Identification of a crystal with the required surface energy among films that contain indium

Which of 11 films that contain indium has a surface energy of 1.144 J/m², within 0.040 J/m²? Candidates are calculated one after another with MACE-MPA-0 in MACE.

For each candidate, the mean nearest-neighbour distance from previous calculations is shown in the table below.

```
candidate         crystal structure    film  mean nearest-neighbour distance (Å)
GaInP2(11-20)                   R3m   7.9 Å                                2.326
GaInSb2(11-20)                  R3m   4.5 Å                                2.694
Al2GaInSb4(010)                  Cm   8.8 Å                                2.690
In2O3(0001)                    R-3c  12.1 Å                                2.112
MnInNi2(110)                Heusler   4.3 Å                                2.517
ScInN2(010)                    C2/m   8.2 Å                                2.177
AlGaInSb3(11-20)               P3m1   6.7 Å                                2.689
GaIn2Sb3(100)                 I-4m2   9.2 Å                                2.765
Sc5InN6(010)                   Cmmm   6.8 Å                                2.200
Al3InAs4(010)                    Cm   8.2 Å                                2.478
InNiCu(11-20)                  P3m1  10.6 Å                                2.583
```

Earlier results for films that contain indium show that those with a larger mean nearest-neighbour distance mostly have a lower surface energy. This is used to guide the choice of candidates. The search starts with GaInP2(11-20), for which 0.550 J/m² is obtained. Since the value is too low, In2O3(0001) is calculated next for its smaller mean nearest-neighbour distance of 2.112 Å. The result is 1.147 J/m². With two runs made in total, this crystal is identified as the one sought.